### Searching among films that contain tantalum for a target electron affinity

Which of 10 films that contain tantalum has an electron affinity of 4.22 eV, to within 0.06 eV? To answer this, the electron affinity is calculated with LDA in VASP 6.6.1 for one candidate at a time. The crystal structures had been relaxed beforehand with PBEsol.

The candidates, together with their band gaps from earlier calculations, are listed below.

| candidate | crystal structure | film | band gap (eV) |
|---|---|---|---|
| YTaO4(010) | P2/c | 16.3 Å | 4.0 |
| TaAlTeO3(001) | – | 10 Å, Te at the surface | 0.2 |
| MgTa2O6(100) | P4_2/mnm | 9.5 Å | 3.3 |
| LaTaO4(010) | C2/c | 17.1 Å | 3.7 |
| TaVO5(010) | P2_1/m | 7.4 Å | 1.6 |
| TaInO4(001) | P2/c | 10.3 Å | 2.7 |
| Ta2O5(010) | Cmmm | 19.5 Å | 0.8 |
| TaAlO4(001) | – | 10 Å, O at the surface | 2.9 |
| LiTaO3(11-20) | R3c | 10.3 Å | 3.4 |
| TaAlSeO3(001) | – | 10 Å, Se at the surface | 1.1 |

Earlier results for films that contain tantalum show that those with a larger band gap mostly have a smaller electron affinity, and this guides the choice of candidates. LiTaO3(11-20) is calculated first and gives 3.64 eV. This result is too low, so a crystal with a smaller band gap is taken next: TaInO4(001), with a band gap of 2.7 eV. It gives 4.40 eV. Drawing a straight line through the two most recent results, the target corresponds to a band gap of approximately 2.9 eV. The closest remaining candidate is TaAlO4(001), at 2.9 eV, which gives 4.22 eV. The result matches the target of 4.22 eV, so this crystal is the one sought.